For Ge2SnPbSe4 (Pm), we searched for the biaxial strain in the (001) plane at which the minimum direct gap equals 0.655 eV to within 0.003 eV, using rVV10 as implemented in VASP. The setting can take only the values 0, +0.75, +1.5 and +2.25 %, and no other values were available for the calculations.

A first run at 0 % gives 0.621 eV.

Because the first run was made at an extreme setting and its value came out too low, the search can move in one direction only. With +1.5 %, the result is 0.661 eV.

The values at 0 % and +1.5 % lie on either side of the target, so we tried +0.75 %, which lies between them, and obtained 0.653 eV.

The result falls within the tolerance, which completes the search after three runs.